### Share of Ni replaced by Ir and the mean nearest-neighbour distance of Ni3PdSi4 (Pm)

Question: at which share of Ni replaced by Ir does the mean nearest-neighbour distance of Ni3PdSi4 (Pm) reach 2.3144 Å, within 0.0050 Å? Answered by calculations with PBEsol in the unnamed code. Only the settings 0, 16.7, 50, 83.3 and 100 % are available for calculation.

First result, at 0 %, is 2.2969 Å.

Since the first run already sat at an end of the range and came out too low, every remaining candidate lies on one side of it. Next: 16.7 %. Result: 2.3123 Å. That meets the target of 2.3144 Å within the tolerance, so no further run is needed.